The question here is at which pressure the volume per atom of RbI (rock salt) reaches 46.40 Å³, within 0.30 Å³. We answer it with SevenNet-l3i5 calculations in SevenNet 0.13.0. The settings we can run are 0, 0.5, 1 and 1.5 GPa, and those are the only ones available to us.

Starting at 0.5 GPa, we get 50.16 Å³. Here the physics tells us where to go: pressure lowers the volume per atom. Our value is too high, so we step to 1 GPa and get 48.18 Å³. From the last two runs, a linear estimate says about 1.45 GPa. We go to 1.5 GPa, as close as we can get, and the result is 46.54 Å³. Close enough, so no further runs are needed.